The question is at which pressure the minimum direct gap of Cs2SiF6 (Fm-3m) reaches 7.641 eV, within 0.070 eV. Calculations with LDA (VWN) in FLEUR MaX-R8.1 answer it. The crystal structures had been relaxed beforehand with PBEsol. Only the settings 0, 2.5, 5 and 10 GPa are available for runs.

The first run, at 0 GPa, gives 6.999 eV.

The opening run used the extreme setting at one end. Its value lay below the target. The remaining candidates all lie on one side of it. Of these, 5 GPa comes next. It yields 7.835 eV.

The runs at 0 GPa and 5 GPa lie on either side of the target. A run at 2.5 GPa, in between, gives 7.483 eV.

The results for 2.5 GPa and 5 GPa straddle 7.641 eV. The two settings are neighbours, so no setting lies between them. Neither result is close enough. The closest setting is 2.5 GPa, with a value of 7.483 eV. The target would be reached at about 3.6 GPa on a straight line.